Calculations with PBEsol in VASP 6.6.1 serve to find the share of Se replaced by S that brings the lattice parameter a of Bi2Te2Se (single layer) to 4.2636 Å, to within 0.0020 Å. Calculations are available only at 0, 33.3, 66.7 and 100 %, so the answer must be chosen from these settings.

The first run, at 100 %, gives 4.2175 Å. The opening run, at the outermost setting, returned a value that is too low. The remaining candidates all lie on one side of it, so 33.3 % follows, with a result of 4.2491 Å.

A straight line through the last two runs reaches the target near 3 %. The nearest available setting, 0 %, gives 4.2646 Å. The result is within the tolerance, which ends the search after three runs.